The question was at which pressure Bi2O3 (P-3m1) would have a lattice parameter c of 5.96 Å, to within 0.01 Å. Calculations with PBE in VASP 6.6.1 were used to answer it. Calculations could be done only for the settings 0, 1.5, 3 and 4.5 GPa, and no values between or beyond these were available.

I started at 0 GPa, which gave 6.04 Å. At this point the value was too high. From physics, pressure usually shortens the lattice parameters. Following this, 3 GPa was run next and gave 5.96 Å. As this was close enough to 5.96 Å, the search was finished.